## Screening phosphorus-doped crystals that contain antimony for a target gap between filled and empty levels

One candidate at a time, the gap between filled and empty levels of 11 phosphorus-doped crystals that contain antimony is calculated with r2SCAN in VASP until one lies within 0.060 eV of 0.537 eV.

From earlier calculations, the changes in volume per atom of the candidates are as follows.

| candidate | crystal structure | defect | change in volume (%) |
|---|---|---|---|
| Al4SbAs3 | P-43m | P-doped, cell of 32 atoms | −2.4 |
| AgSbO3 | Fd-3m | P-doped, cell of 40 atoms | −4.2 |
| PbSbS2Br | C2/m | P-doped, cell of 30 atoms | −0.5 |
| Al2GaSb3 | P3m1 | P-doped, cell of 24 atoms | −2.7 |
| Li3SbTe4 | P-43m | P-doped, cell of 32 atoms | −2.2 |
| Na3SbO4 | P-43n | P-doped, cell of 32 atoms | −3.4 |
| Al3SbAs2 | P3m1 | P-doped, cell of 24 atoms | −3.2 |
| CoSbS | P2_13 | P-doped, cell of 24 atoms | −0.2 |
| AlGa4Sb5 | Cm | P-doped, cell of 30 atoms | −2.4 |
| In2SbAs | I-42d | P-doped, cell of 32 atoms | −0.8 |
| AlSb | zinc blende | P-doped, cell of 32 atoms | −2.3 |

Earlier results for phosphorus-doped crystals that contain antimony show that those with a larger change in volume per atom mostly have a smaller gap between filled and empty levels, and this guides the choice.

1. First in line is P-doped In2SbAs, whose gap between filled and empty levels is 0.033 eV.
2. With the result too low, P-doped Li3SbTe4 is chosen for its smaller change in volume per atom of −2.2 %. It yields 0.000 eV.
3. This does not follow the rule of thumb: P-doped Li3SbTe4 lies further from the target than before, so more than the change in volume per atom is involved. The search continues. With the result too low, P-doped Al3SbAs2 is chosen for its smaller change in volume per atom of −3.2 %. It yields 1.188 eV.
4. A straight line through the last two results puts the target at a change in volume per atom of about −2.7 %. Of those left, P-doped Al2GaSb3 comes nearest (−2.7 %), and it gives 0.521 eV.

That value lies close enough to 0.537 eV, and this crystal ends the search after four runs.